We want to know at which share of Ge replaced by Sn the lattice parameter c of GeSb (NiAs type) reaches 7.3546 Å, within 0.0200 Å. We answer this with PET-OMAD-S calculations in UPET. Runs are available at 0, 25, 50, 75 and 100 % and at no other settings.

A first calculation at 0 % returns 7.0109 Å.
With the starting setting at the edge of what is available and its result below the target, the search can only proceed in one direction. It moves to 50 %, where the calculation returns 7.2802 Å.
Drawing a straight line through the last two points puts the target near 64 %. We run the closest available setting, 75 %, and obtain 7.3558 Å.
This is within the tolerance, so the search is complete.

For reference, the runs are listed below in the order in which they were made.

| share replaced (%) | c (Å) |
|---|---|
| 0 | 7.0109 |
| 50 | 7.2802 |
| 75 | 7.3558 |